I ask at which biaxial strain in the (0001) plane the volume per atom of ZrTi2 (P6/mmm) reaches 19.00 Å³, within 0.02 Å³, and answer this with PBEsol calculations in Quantum ESPRESSO. I could only run calculations at 0, +0.5, +1 and +1.5 %, so the answer is restricted to these settings.

I start at +0.5 % and obtain 18.76 Å³.
At this point my result was too low. It is known that stretching a crystal usually gives it more volume, so the next setting I chose was +1 %, and it yielded 18.89 Å³.
Drawing a straight line through the two most recent results, I place the target at about +1.42 %. The calculation at +1.5 %, the closest setting available, yields 19.01 Å³.
This matches the target of 19.00 Å³ within the tolerance, so I stopped the search after three runs.